## Selection of a crystal from crystals that contain nickel by its density

Which of 8 crystals that contain nickel reaches a density of 5.3 g/cm³? A deviation of up to 0.1 g/cm³ is accepted. The candidates are calculated one after the other, using rigid-ion Morse in LAMMPS.

The following table gives each candidate with its mean atomic mass, known beforehand.

| candidate | mean atomic mass (u) |
|---|---|
| CaNiSi2O6 (C2/c) | 25.1 |
| NiO (zinc blende) | 37.3 |
| Ca3TiNiO6 (R-3c) | 29.3 |
| Al2NiO4 (spinel) | 25.2 |
| NiO (CsCl type) | 37.3 |
| ZnNi4O5 (C2/m) | 38.0 |
| Ti2ZnNiO6 (R3) | 31.6 |
| Ca6Ti2CoNiO12 (R32) | 29.4 |

Guide for the search: earlier results for crystals that contain nickel. In these, the density is mostly higher where the mean atomic mass is higher.

1. The search starts with CaNiSi2O6. The calculated density is 3.7 g/cm³.
2. Since the value is too low, Ti2ZnNiO6 follows. Its mean atomic mass of 31.6 u is higher. The calculation gives 5.1 g/cm³.
3. The result falls short. The search moves to a higher mean atomic mass. The candidate is NiO (zinc blende), at 37.3 u. The result is 5.2 g/cm³.

The condition is fulfilled by this crystal. No further candidates are examined.